### NiPdSi2 (P2_1/m): finding the biaxial strain in the (001) plane that gives the wanted mean nearest-neighbour distance

I wanted the biaxial strain in the (001) plane at which NiPdSi2 (P2_1/m) has a mean nearest-neighbour distance of 2.3134 Å, to within 0.0020 Å. To find it, I ran PBEsol in VASP 6.6.1. The only settings available for runs are -1.5, -0.75, 0, +0.75 and +1.5 %.

I began with 0 % and got 2.3314 Å.

The result so far is too high. Since stretching a crystal usually moves its atoms apart, I moved to −1.5 %, which gives 2.3125 Å.

−1.5 % gives 2.3125 Å, close enough to 2.3134 Å. Done after two runs.